**Selecting from crystals of space group Cmcm by density**

The question is which of 8 crystals of space group Cmcm comes within 0.20 g/cm³ of a density of 4.41 g/cm³. Calculations with r2SCAN in the unnamed plane-wave code check one candidate at a time. Already known for each candidate is the mean atomic mass, listed here:

```
candidate  mean atomic mass (u)
Ca                        40.08
ZrSi2                     49.13
H6C2SO2                    8.56
K                         39.10
Rb                        85.47
HfSi2                     78.22
PbSbBrO2                  88.17
TiSi2                     34.68
```

Among crystals of space group Cmcm, earlier results show that a higher mean atomic mass mostly goes with a higher density. This guides the choice. For K, the first candidate, the calculation gives 0.84 g/cm³. The value is too low. Next comes HfSi2, with a higher mean atomic mass of 78.22 u, and it gives 8.03 g/cm³. From a straight line through the last two points, the target falls at a mean atomic mass of about 58.52 u. We take ZrSi2 (49.13 u), the nearest one left, and get 4.87 g/cm³. A linear estimate points to a mean atomic mass of roughly 44.90 u. The closest remaining candidate is Ca, with 40.08 u. It yields 1.53 g/cm³. The search ends without a match. The results so far and the search rule place the wanted crystal at a mean atomic mass between 40.08 u and 49.13 u, but no untried candidate falls in that range. The closest result is that of ZrSi2, at 4.87 g/cm³.